### Finding the share of Mg replaced by Zn that gives MgF2 (rutile) a target density

We want to find the share of Mg replaced by Zn at which MgF2 (rutile) has a density of 3.586 g/cm³, to within 0.090 g/cm³, using PET-OMAD-S in UPET. The calculations can only be carried out at 0, 25, 50, 75 and 100 %, so the answer has to come from among these settings.

The first run, at 50 %, gives 4.052 g/cm³. This is too high, and a single run does not tell us which way to go, so a second run is made at 100 %. It gives 4.922 g/cm³. Fitting a straight line through the two most recent results gives about 23 %, and the nearest setting, 25 %, yields 3.601 g/cm³. This meets the tolerance, and the search is finished.

Taken together, the calculations above make up the following sequence of runs.

| share replaced (%) | density (g/cm³) |
|---|---|
| 50 | 4.052 |
| 100 | 4.922 |
| 25 | 3.601 |